## Searching crystals of space group Fm-3m for a target formation energy

There are 10 crystals of space group Fm-3m to choose from. We want one with a formation energy of -1.930 eV/atom, give or take 0.070 eV/atom. We calculate one candidate at a time with SevenNet-0+D3(BJ) in SevenNet.

For each candidate, the volume per atom is already known from earlier calculations. The table shows these values.

| candidate | volume per atom (Å³) |
|---|---|
| Cs2InAgBr6 | 33.90 |
| SrCaTi2O6 | 11.78 |
| Cs2InAgI6 | 41.06 |
| BiF3 | 11.61 |
| K2TaNbO6 | 13.01 |
| K2PdF6 | 15.90 |
| Cs2InAgCl6 | 29.18 |
| Cs2InAgF6 | 19.15 |
| Ba2TaAlO6 | 12.83 |
| Cs2GePbCl6 | 32.86 |

The choice was guided by earlier results for crystals of space group Fm-3m. In that group, those with a larger volume per atom mostly have a higher formation energy.

For Cs2InAgI6, the first candidate, we get -1.169 eV/atom.

The value is too high, so the next crystal needs a smaller volume per atom. We try Cs2InAgCl6 (29.18 Å³) and get -1.575 eV/atom.

Fitting a straight line to the last two results, we expect the target at a volume per atom of about 18.79 Å³. The best match left is Cs2InAgF6, with 19.15 Å³. This gives -2.404 eV/atom.

The closest result was Cs2InAgCl6's, at -1.575 eV/atom. It is still outside the range where the wanted crystal should be. That range is 19.15 Å³ to 29.18 Å³ for the volume per atom, based on the results so far and the search rule. No untried candidate falls inside it, so the search ends here.